We search 13 crystals of space group Cmcm for an electronic permittivity of 4.730, allowing 0.100. The candidates are calculated one after another with r2SCAN, using the unnamed plane-wave code. Earlier calculations give the minimum direct gap of each candidate, as listed in the table below.

| candidate | minimum direct gap (eV) |
|---|---|
| MgSiO3 | 6.022 |
| TlPbI3 | 2.525 |
| BaCaSO | 2.635 |
| BaCdSO | 2.207 |
| RbBF4 | 8.472 |
| AgBF4 | 3.787 |
| C | 3.769 |
| Ba2SrO3 | 3.120 |
| NaBF4 | 9.383 |
| MgGeO3 | 3.690 |
| SrO2 | 3.352 |
| BaZnSO | 2.973 |
| BaMgSO | 3.122 |

Earlier results for crystals of space group Cmcm show that those with a larger minimum direct gap mostly have a lower electronic permittivity. This guides the choice.

1. The search starts with TlPbI3, which gives 5.878.
2. To bring the value down, we pick a crystal whose minimum direct gap is larger: AgBF4, at 3.787 eV. The result is 2.095.
3. The linear estimate from the last two results is a minimum direct gap of about 2.908 eV. Of the crystals left, BaZnSO, at 2.973 eV, is nearest, and it gives 4.753.

No further crystals need to be checked, since this one is within the tolerance of the target.